### Finding the biaxial strain in the (100) plane that gives AlCuPt2 (P4/mmm) the density I want

Which biaxial strain in the (100) plane brings the density of AlCuPt2 (P4/mmm) to 14.248 g/cm³, within 0.010 g/cm³, can be answered with PET-MAD-S 1.6 calculations in UPET 0.3.1, and that is what was done here. We can run the calculation at -1, -0.5, 0, +0.5 and +1 % and at no other setting.

At 0 %, the first result is 14.395 g/cm³. The value so far is too high, and since stretching a crystal usually lowers its density, the next setting to try is +0.5 %, which gives 14.323 g/cm³.

From a straight line through the last two runs, the target should be met at around +1.02 %. The closest setting is +1 %, and it gives 14.254 g/cm³. This is close enough to the target of 14.248 g/cm³, and the search ends after three runs.